Which of 14 crystals that contain iron had a density of 14.654 g/cm³, within 0.300 g/cm³? To find out, we calculated the density of one candidate at a time, using EAM in LAMMPS 22 Jul 2025.

For every candidate, the mean atomic mass was known in advance. It is given in the table below.

| candidate | structure | mean atomic mass (u) |
|---|---|---|
| FeNi2Pt3 | P4/mmm | 126.41 |
| FeCo3 | Cu3Au type | 58.16 |
| FePt3 | R-3m | 160.27 |
| TaFe2W | Heusler | 119.12 |
| FeCo3 | C2/m | 58.16 |
| Fe2CoNi2Pt3 | R3m | 109.16 |
| Fe3Co2Pd5 | C2/m | 81.75 |
| FeNiPdPt | Pmmm | 104.01 |
| FeNi2 | Pmmm | 57.74 |
| Fe2CoNi | Pmm2 | 57.33 |
| Fe2Ni5 | C2/m | 57.88 |
| FeNi3 | Pmmm | 57.98 |
| Fe3Pd2Pt | P4/mmm | 95.91 |
| Fe3Co2Pt | P-3m1 | 80.08 |

Our choice was guided by earlier results for crystals that contain iron. In those, a higher mean atomic mass had mostly come with a higher density.

Our first calculation was for FeCo3 (Cu3Au type), which gave 8.575 g/cm³. The result was below the target. We therefore picked TaFe2W, with a higher mean atomic mass of 119.12 u, and got 14.456 g/cm³. That was close enough, and we had found the crystal we were after.